# The band gap of GeSe (single layer) as a function of biaxial strain in its plane: search for the target value

For GeSe (single layer), the biaxial strain in its plane giving a band gap of 0.80 eV within 0.02 eV is located with PBE calculations in VASP. Results can be obtained at -2, -1, 0, +1 and +2 % and at no intermediate or additional settings.

The calculation at 0 % yields 1.14 eV. Too high. A second run at -2 % is needed to establish the direction and gives 0.80 eV. Since the target is reached within the tolerance, the search is complete.